# The biaxial strain in the (001) plane at which Ba2TiPbO6 (Fm-3m) reaches a target band gap

The task is to set the biaxial strain in the (001) plane so that the band gap of Ba2TiPbO6 (Fm-3m) is 1.737 eV, give or take 0.020 eV. We use PBE calculations in GPAW 26.7.0. The relaxation of the structures was done beforehand, with PBEsol. Only the following settings are possible for the runs: -3.6, -2.4, -1.2 and 0 %.

We begin with a run at −2.4 %. It gives 1.855 eV. This is too high. One run does not show which way to go. So we make a second run at −1.2 %. It gives 1.726 eV. This meets the target. The setting is −1.2 %, and the value is 1.726 eV. The search took two runs.